The aim is to identify, among 11 films that contain vanadium, one with a surface energy of 0.85 J/m² within 0.09 J/m², and to this end the candidates are calculated one at a time with r2SCAN in the unnamed code. The mean nearest-neighbour distance of each candidate, known from earlier calculations, is listed in the following table.

```
candidate        crystal structure    film  mean nearest-neighbour distance (Å)
VRh8(110)                   I4/mmm  11.3 Å                                2.602
VW3(010)                      Cmmm   6.7 Å                                2.651
Li2VO2F(100)                  C2/m   8.8 Å                                1.915
HfNb2VC4(11-20)                R3m   7.9 Å                                2.088
CaVO3(100)                    Pnma   5.3 Å                                1.908
TiVSi4(010)                   Amm2   7.0 Å                                2.437
TiVSi2Ge2(110)                F222   8.2 Å                                2.491
V2AlC(10-10)              P6_3/mmc  12.5 Å                                2.162
YVO4(101)                   I4_1/a   4.6 Å                                1.787
TiVC2(110)                  P4/mmm  10.5 Å                                2.051
Nb3VC2(11-20)                 P3m1   4.6 Å                                2.056
```

Earlier results for films that contain vanadium show that those with a larger mean nearest-neighbour distance mostly have a higher surface energy, and this trend guides the choice of candidates. The search begins with V2AlC(10-10), whose surface energy comes out as 3.28 J/m². The result lies above the target, so the next candidate should have a smaller mean nearest-neighbour distance. This is YVO4(101), whose mean nearest-neighbour distance is 1.787 Å, and it yields 0.80 J/m². The search therefore ends with this crystal, which matches the target of 0.85 J/m² after two runs.